Finding the pressure that gives VSe2 (CdI2 type) a chosen volume per atom

The aim is to find the pressure at which the volume per atom of VSe2 (CdI2 type) reaches 20.28 Å³, within 0.04 Å³. Calculations with rVV10 in the unnamed code answer this. The search is restricted to 0, 0.5, 1 and 1.5 GPa, since runs are possible at these settings alone.

The first run, at 0 GPa, gives 20.80 Å³.

The last result was too high. The correction follows from the fact that pressure lowers the volume per atom. The next run was made at 1 GPa. This gave 20.29 Å³. With this result, the target of 20.28 Å³ is met within the tolerance. The search is complete.